Finding the strain along [11-20] under uniaxial stress that gives Al2Ga4As3P3 (P3m1) a chosen transverse strain

We want to know at which strain along [11-20] under uniaxial stress the transverse strain of Al2Ga4As3P3 (P3m1) reaches 0.21 %, within 0.02 %. We answer this with r2SCAN calculations in VASP. Runs are available at -1, -0.5, +0.5 and +1 % and at no other settings.

At -0.5 %, the starting point, the calculation yields 0.11 %.

The value obtained so far is too low. Since a crystal that is stretched in one direction usually shrinks across it, the next run uses -1 %, which gives 0.22 %. That is within the tolerance, and the search stops here, after two runs in total.